Screening crystals that contain ruthenium for a specified mean nearest-neighbour distance

The mean nearest-neighbour distance of 16 crystals that contain ruthenium is calculated one candidate at a time, with SevenNet-l3i5 in SevenNet 0.13.0, until one reaches 2.59 Å within 0.02 Å. For all candidates the mean atomic mass is known and listed below.

```
candidate,structure,mean atomic mass (u)
MnRu5Sn6,C2/m,106.05
CoRu5Sn6,C2/m,106.38
Hf2RuN3,P-3m1,83.35
Sr2TiRuO6,P4/mmm,42.02
LaRu3SiGe,P6/mmm,90.47
CuRu3,R-3m,91.69
BaRu2PbO6,I-42m,64.27
Fe2NiRu,P4/mmm,67.86
HfNiRuSi2,Cccm,78.88
RuPb2O4,I4/mmm,82.78
Al2RhRu,Pm,64.49
AlRuBi2O6,P4/mmm,64.20
Ca2TiRuO6,P4/mmm,32.51
Sr2TaRuO6,C2/m,55.33
LaFe2RuO6,R3,44.77
IrRu2,Immm,131.45
```

The choice is guided by earlier results for crystals that contain ruthenium: a higher mean atomic mass usually comes with a larger mean nearest-neighbour distance.

1. CuRu3 is calculated first and gives 2.68 Å.
2. The value lies above the target, so RuPb2O4 is chosen for its lower mean atomic mass, 82.78 u. It yields 2.14 Å.
3. Drawing a straight line through the two most recent results points to a mean atomic mass of roughly 90.20 u. Among the candidates left, LaRu3SiGe lies closest, at 90.47 u, and its calculation returned 2.58 Å.

This meets the target within the tolerance, so the search ends here with this crystal.